Zn4SeS3 (Amm2): density against share of S replaced by Te

The workflow varies the share of S replaced by Te for Zn4SeS3 (Amm2). It stops when the calculated density is within 0.060 g/cm³ of 5.634 g/cm³. All runs use PET-OMAD-S in UPET. Runs are possible only at the following settings: 0, 33.3, 66.7 and 100 %.

The search starts at 33.3 %. The result is 4.998 g/cm³. Since the value is too low, the setting has to change. Which way to change it is unknown after one run. The run at 0 % gives 4.538 g/cm³.

Fitting a straight line to the last two runs gives an estimate of 79 %. The run is made at 66.7 %, the nearest available setting. The result is 5.373 g/cm³. A linear estimate from the last two runs puts the target near 88 %. The closest setting that can be used is 100 %. It gives 5.649 g/cm³. The result matches the target of 5.634 g/cm³ within the tolerance. No further runs are needed.

The following table summarizes every run. Rows follow the order in which the runs were made.

```
share replaced (%)  density (g/cm³)
33.3                          4.998
0                             4.538
66.7                          5.373
100                           5.649
```